**Locating a given static permittivity among crystals with the wurtzite structure**

A search was made among 9 crystals with the wurtzite structure for a static permittivity of 8.7, within 0.2, with each candidate calculated in turn using PBE in the unnamed plane-wave code. Previously calculated values of the minimum direct gap for the candidates were as follows.

```
candidate  minimum direct gap (eV)
AlAs                          1.70
MgSe                          2.56
AlP                           2.35
SiC                           3.94
LiI                           4.38
BN                            8.24
MgO                           3.41
MgS                           3.38
AlN                           4.03
```

For crystals with the wurtzite structure, previous results indicated that the minimum direct gap and the static permittivity mostly moved in opposite directions, those with a larger minimum direct gap having a lower static permittivity. This informed the selection. AlAs was calculated first, and its static permittivity was found to be 11.5. To lower the result, a candidate with a larger minimum direct gap was selected, namely AlN (4.03 eV). It gave 8.8. This result identified the crystal that had been sought, after two runs.